For TiO2 (I4_1/amd), the biaxial strain in the (100) plane is varied until the density comes to 3.85 g/cm³ within 0.01 g/cm³, with each run calculated by SevenNet-l3i5 in SevenNet. Runs are possible only at the following settings: -3, -2, -1 and 0 %.

The search begins at 0 %, which gives 3.77 g/cm³. So far the result is too low. It is known that stretching a crystal usually lowers its density. Following this, the search moves to -2 % and obtains 3.85 g/cm³. Being within the tolerance, this result concludes the search.